Tuning the Fermi velocity of PtTe (R-3m) by biaxial strain in the (0001) plane

The aim here is a Fermi velocity of 7.792 ×10⁵ m/s for PtTe (R-3m), accurate to 0.010 ×10⁵ m/s, and the setting to vary is the biaxial strain in the (0001) plane. All runs use LDA in SIESTA 5.4.2. We should keep in mind that runs can only be made at the following settings: -1, 0, +1 and +2 %.

The first calculation is done at 0 %. It gives 7.863 ×10⁵ m/s. We are too high, but one run does not show which direction lowers the value. A second run at +1 % gives 7.797 ×10⁵ m/s. The result is close enough to the target of 7.792 ×10⁵ m/s, and no further runs are needed.